There are 11 crystals that contain hydrogen to choose from. We want one with a band gap of 5.32 eV, give or take 0.20 eV. Each candidate is calculated in turn with PBE+D3(BJ) in VASP 6.6.1.

The table below gives the mean atomic mass of each candidate, which is known in advance.

```
candidate	structure	mean atomic mass (u)
H2Se	P4mm	27.0
HC2	P6/mmm	8.3
H12C4Cl3	P1	8.8
H3C2	C2/m	5.4
H21ClO10	P1	6.8
H23C2NO10	P1	6.1
RbH	rock salt	43.2
H3CCl	P1	10.1
CsHS	I4/m	55.3
H4C	I-43m	3.2
HSe12	C2	73.0
```

Earlier results for crystals that contain hydrogen show a pattern. Those with a higher mean atomic mass mostly have a smaller band gap. This guides the choice of the next candidate. First up is RbH, with a band gap of 2.89 eV. That falls short. Next is H2Se, whose mean atomic mass is lower at 27.0 u. The calculation yields 0.00 eV. This goes the wrong way. H2Se did not follow the trend, which shows that the mean atomic mass alone does not decide. We continue. To bring the value up, we need a lower mean atomic mass. H4C has 3.2 u and gives 7.82 eV. Fitting a straight line to the last two results gives a mean atomic mass of about 10.8 u. So H3CCl is next, at 10.1 u. Its result is 5.33 eV. The result is within the tolerance of the target value. This crystal is the answer.